Finding the strain along [0001] under uniaxial stress that gives MoP (WC type) a chosen volume per atom

For MoP (WC type), the question is at which strain along [0001] under uniaxial stress the volume per atom reaches 14.203 Å³, within 0.006 Å³. Calculations with PBEsol in the unnamed plane-wave code answer it one run at a time. It helps to keep in mind that the calculations cover just -0.8, 0, +0.8 and +1.6 %, and nothing beyond these settings.

We begin at 0 %, which gives 14.127 Å³. It is known that stretching a crystal usually gives it more volume. Because the result obtained so far is too low, the next run uses +1.6 %, and it yields 14.205 Å³. This is close enough to the target of 14.203 Å³, so the search stops after two runs. The runs also allow an interpolated estimate: exactly 14.203 Å³ at about +1.559 %.